Ti2TaPd3Ge3 (Amm2): mean nearest-neighbour distance against share of Ge replaced by Si

Which share of Ge replaced by Si brings the mean nearest-neighbour distance of Ti2TaPd3Ge3 (Amm2) to 2.5191 Å? We accept results within 0.0010 Å. Each run is done with GPAW at the r2SCAN level. Runs are only possible at 0, 33.3, 66.7 and 100 %.

At 0 %, the first calculation gives 2.5513 Å. The opening run used one end of the settings. Its value is above what we want. Only the settings on one side can help now. With 33.3 %, the result is 2.5186 Å. That is close enough to 2.5191 Å. We stop after two runs.